In this exercise we search among 14 crystals of space group Cm that contain sulfur for one whose effective hole mass is 0.32 mₑ within 0.04 mₑ. Each candidate is calculated in turn with r2SCAN in the unnamed plane-wave code. For each candidate, the band gap has been calculated before, and we gather these values in the table below.

| candidate | band gap (eV) |
|---|---|
| MgHgS2 | 1.49 |
| Zn3Ga3SbAs2S3 | 1.07 |
| Mg2CdHg3S6 | 0.96 |
| Zn2AlAgSe3S | 1.84 |
| Cd2HgSeS2 | 0.71 |
| GaCd2AgSeS3 | 1.31 |
| Ga4Te2Se3S | 2.08 |
| MgHg5S6 | 0.37 |
| MgCu2SiSe3S | 1.46 |
| Cd3HgTe2SeS | 0.54 |
| Zn2AlAgSO3 | 0.99 |
| Ag10SbPS8 | 1.11 |
| Mg4Te3S | 2.47 |
| ZnCu2SiSeS3 | 1.44 |

Earlier results give a useful hint here. For crystals of space group Cm that contain sulfur, a larger band gap mostly goes together with a larger effective hole mass, so we can use the band gap of each candidate to guide the choice. For Cd3HgTe2SeS, our first candidate, the result is 0.17 mₑ. This is too low, so we turn to a crystal with a larger band gap: Cd2HgSeS2, whose band gap is 0.71 eV. It gives 0.21 mₑ. A linear estimate from the last two points places the target at a band gap of roughly 1.18 eV. We therefore take Ag10SbPS8 (1.11 eV), the nearest of those left, and obtain 1.05 mₑ. If the last two results are joined by a straight line, the target falls at a band gap of about 0.76 eV. The remaining candidate closest to this is Mg2CdHg3S6, with 0.96 eV, and we find 0.31 mₑ. This crystal is therefore the one we were looking for.